Matching a target ionisation energy within films with (110) faces

This search goes through 9 films with (110) faces to find one with an ionisation energy of 5.165 eV, within 0.090 eV. The ionisation energy is calculated for one candidate at a time, using PBEsol in VASP. From previous calculations, we already know the band gap of every candidate. They are listed below.

| candidate | crystal structure | film | band gap (eV) |
|---|---|---|---|
| CsI(110) | CsCl type | 12.7 Å | 3.47 |
| HfSnS4(110) | Imma | 10.3 Å | 1.14 |
| AlN(110) | rock salt | 5.7 Å | 0.80 |
| MgSnAs2(110) | I-42d | 8.6 Å | 0.81 |
| TiO2(110) | – | 8 Å, O at the surface | 2.56 |
| HfO2(110) | I4_1/amd | 7.0 Å | 3.42 |
| K2NaF3(110) | – | 11 Å, Na at the surface | 4.72 |
| KNaSe(110) | half-Heusler | 10.3 Å | 1.91 |
| ZrSiO4(110) | I4_1/amd | 4.7 Å | 3.95 |

Among films with (110) faces, a larger band gap has mostly gone together with a higher ionisation energy in earlier results, which helps guide the choice here.

Our first calculation is for K2NaF3(110). The result is 6.263 eV. That is too high, so we pick a crystal with a smaller band gap next: HfO2(110), whose band gap is 3.42 eV. It gives 5.931 eV. Too high, so the next candidate should have a smaller band gap. We take TiO2(110) (2.56 eV) and get 6.968 eV. For TiO2(110), the value went the wrong way despite the rule of thumb. Clearly the band gap does not tell the whole story, but we keep going. To bring the value down, we choose a crystal with a smaller band gap, namely MgSnAs2(110) (0.81 eV). The result is 5.176 eV. So this crystal matches within the tolerance, and the search stops here.